## Matching a wanted band gap within a set of crystals that contain tantalum

The task is to find, among 10 crystals that contain tantalum, one whose band gap is 1.627 eV, within 0.100 eV. Candidates are calculated one after another with LDA in GPAW. The geometries were taken from an earlier relaxation with PBE. Here are the candidates with their known mean atomic masses:

```
candidate      structure  mean atomic mass (u)
Ta2As3P             C2/m                102.94
Ta3AlC2         P6_3/mmc                 98.98
ZrTiTa2Ir4Si4         Pm                115.18
YScTaNbO8             C2                 44.64
Ta3NbO10            Pmm2                 56.84
TaNbTe5               Pm                130.27
TaWSi4              Cmmm                 79.52
KLaTaInO6           P4mm                 56.98
TaNb3N4             Pmm2                 64.46
NaLiTaNbO6            C2                 39.98
```

Earlier results for crystals that contain tantalum show that those with a higher mean atomic mass mostly have a smaller band gap. We use this to guide the choice.

Candidate one: ZrTiTa2Ir4Si4. Result: 0.000 eV.

Because the result is too low, TaNb3N4 is calculated next. Its mean atomic mass of 64.46 u is lower, and it yields 0.368 eV.

That's too low, so next is a crystal with a lower mean atomic mass: NaLiTaNbO6, at 39.98 u. It gives 3.783 eV.

The linear estimate from the last two results points to a mean atomic mass near 55.44 u. The nearest remaining crystal is Ta3NbO10 (56.84 u), which gives 1.671 eV.

That matches the target within the tolerance. This crystal is the one we were looking for.